The question here concerns LiZn (CsCl type): what thickness of a film with (110) faces brings its work function to 3.260 eV, give or take 0.020 eV? Calculations with PBE, carried out in VASP, provide the answer. It should be kept in mind that the geometries come from a prior relaxation with PBEsol. The calculations, however, can only be carried out at 4.3, 8.6, 12.9 and 17.2 Å, and at no other settings.

The search opens with a run at 17.2 Å, and the result is 3.368 eV. With the first setting at the end of the range giving a value that is too high, there is only one direction left in which to look. The search therefore continues with 8.6 Å, which yields 3.252 eV. This meets the target of 3.260 eV within the tolerance, and so the search is finished.